Which of 14 crystals of space group P1 has a band gap of 0.855 eV, within 0.200 eV? The band gap is calculated for one candidate at a time with HSE06 in the unnamed code. Prior to these calculations, the structures were relaxed with PBEsol. For all candidates, the mean atomic mass is known in advance, as given in the following table.

| candidate | mean atomic mass (u) |
|---|---|
| LuScSiGeO7 | 39.3 |
| Al2GaInS5O | 41.5 |
| YAl6GaIn4N12 | 39.5 |
| In4B2As3P3 | 66.5 |
| MgZnSn6O8 | 58.1 |
| SiGeSnO6 | 35.0 |
| LaYSiGeO7 | 40.0 |
| ScAlGa2O6 | 30.7 |
| ScAl3Ga4O12 | 29.8 |
| Ge2SeS3 | 53.4 |
| Sc3AlGa4O12 | 31.6 |
| Al3Ga2InAs2P4 | 50.7 |
| Ga2InSb3As2P4 | 74.4 |
| Ge6Se7S5 | 63.8 |

The choice of the next candidate follows a tendency seen in earlier results for crystals of space group P1, where a higher mean atomic mass mostly goes with a smaller band gap. The first candidate is ScAl3Ga4O12, with a band gap of 5.012 eV. Since the result is too high, the next candidate should have a higher mean atomic mass. We choose MgZnSn6O8, with 58.1 u, and obtain 1.575 eV. The last two results define a straight line that reaches the target at a mean atomic mass of about 64.0 u. The nearest candidate still available is Ge6Se7S5, with 63.8 u, and its result is 2.744 eV. Against the expected trend, Ge6Se7S5 moves the result away from the target, which shows that the mean atomic mass is not all that counts. We continue the search. With the result above the target, we continue with Ga2InSb3As2P4, whose mean atomic mass is higher at 74.4 u. It gives 0.000 eV. A straight line through the last two results puts the target at a mean atomic mass of about 71.1 u. Of the crystals left, In4B2As3P3 comes nearest, with 66.5 u, and gives 0.840 eV. With this result, the crystal sought has been found, after five runs in total.